We looked for the biaxial strain in the (0001) plane that brings the minimum direct gap of AlGaSbAs (R3m) to 0.32 eV (tolerance 0.01 eV), calculating with PBE in GPAW 26.7.0. The settings open to us are limited to -2, -1, 0, +1 and +2 %.

A first calculation at 0 % yields 0.27 eV. The value is below the target. With only one point the direction is unclear, so a second run at −2 % was made, giving 0.32 eV. This is close enough to 0.32 eV, and the search ends after two runs.